This section looks for one among 10 crystals that contain silicon with an effective hole mass of 1.396 mₑ, within 0.080 mₑ. Candidates are calculated one at a time with PBE in SIESTA 5.4.2. These calculations start from structures relaxed with PBEsol. For each candidate, the minimum direct gap is already known from earlier calculations. The following table gives these values.

```
candidate          minimum direct gap (eV)
CaLi2SiO4 (I-42m)                      6.0
ZrSiC2 (R3m)                           1.0
KAgSiO3 (C2/c)                         1.8
HfSi3O8 (C2/m)                         3.4
Si7Ge8Sn (Pm)                          0.4
Si2SnO6 (C2)                           3.6
LuYSi2O7 (C2)                          4.9
SiC (wurtzite)                         4.0
Si7SnC8 (P3m1)                         2.5
Si3CO8 (C2/m)                          3.0
```

Earlier results for crystals that contain silicon show that those with a larger minimum direct gap mostly have a larger effective hole mass. This guides the choice.

The search begins with KAgSiO3, which gives 1.159 mₑ.

This lies below the target. A crystal with a larger minimum direct gap is tried next: Si3CO8, at 3.0 eV. The result is 1.443 mₑ.

The result for Si3CO8 is 1.443 mₑ. This meets the target.